The question here is which of 10 crystals that contain tellurium has an entropy at 298 K of 44.8 J/(K·mol of atoms) to within 0.5 J/(K·mol of atoms). We calculate the entropy at 298 K candidate by candidate with PBEsol, using VASP 6.6.1.

The following table collects the volume per atom for each candidate, as obtained in earlier calculations.

```
candidate      structure  volume per atom (Å³)
Cd4TeS3            P-43m                 26.97
Mg2ZnTe3           I-4m2                 31.52
TlSbTe2             R-3m                 32.38
Mg3CdTe4              Cm                 33.62
La2PTe            P4/mmm                 29.68
ZnCdTe2              R3m                 31.01
RbKTe       half-Heusler                 47.31
ZnTe         zinc blende                 27.93
MgCd2Te3           I-4m2                 33.95
ZnCd2Te2Se          P3m1                 30.07
```

Earlier work on crystals that contain tellurium shows that their volume per atom and entropy at 298 K mostly rise together: a larger volume per atom tends to mean a higher entropy at 298 K. This informs our choice. The search starts with Mg2ZnTe3, which gives 39.8 J/(K·mol of atoms). The value lies below the target, so we move to MgCd2Te3, whose larger volume per atom of 33.95 Å³ should help. It gives 44.6 J/(K·mol of atoms). That result lies within the tolerance, which makes this crystal the one sought. The search took two runs in total.